### Worked exercise: searching crystals that contain sulfur for a given heat capacity at 300 K

We are given 10 crystals that contain sulfur. We look for one whose heat capacity at 300 K equals 24.2 J/(K·mol of atoms) to within 0.1 J/(K·mol of atoms). Each candidate is calculated separately with PBEsol in Quantum ESPRESSO.

Earlier calculations provide one number per candidate, the volume per atom. The table shows them.

```
candidate     structure  volume per atom (Å³)
Sr4SeS3           Pm-3m                 27.39
TiS           NiAs type                 14.26
Na4SeS           P4/mmm                 24.45
Y3ScS4            Pm-3m                 19.62
La2TeS           P4/mmm                 28.88
PbS           rock salt                 25.71
Zn3HgS4           P-43m                 20.58
Na2S       antifluorite                 22.95
CdHgS2            P-4m2                 25.13
Y4Se3S            Pm-3m                 22.35
```

Earlier results for crystals that contain sulfur show a trend. Those with a larger volume per atom mostly have a higher heat capacity at 300 K. We use this to guide the choice.

1. We start with Y3ScS4. The calculation gives 23.5 J/(K·mol of atoms).
2. This is too low. So we choose a crystal with a larger volume per atom: Na2S, with 22.95 Å³. It gives 24.2 J/(K·mol of atoms).

That is close enough to 24.2 J/(K·mol of atoms). This crystal is our answer.